The question is which of 8 crystals of space group C2/m that contain carbon has a minimum direct gap of 5.6 eV, within 0.1 eV. The minimum direct gap is calculated for one candidate at a time with HSE06@PBE in GPAW. Before these calculations, all structures had been relaxed with r2SCAN.

The mean atomic mass, known beforehand for all candidates, is given in the table below.

| candidate | mean atomic mass (u) |
|---|---|
| Ag2CO3 | 46 |
| C | 12 |
| MgCd2C3N6 | 31 |
| Tl2CO3 | 78 |
| CaH2CClO3 | 17 |
| LaCO | 56 |
| CaC2 | 21 |
| Na2CO3 | 18 |

Earlier results for crystals of space group C2/m that contain carbon show that those with a higher mean atomic mass mostly have a smaller minimum direct gap, which helps guide the choice of the next candidate.

The first candidate is MgCd2C3N6, and its minimum direct gap comes out at 3.8 eV. The result is too low, so a crystal whose mean atomic mass is lower comes next. That is C (12 u), which gives 5.6 eV. This is the one we were after, which ends the search after two runs.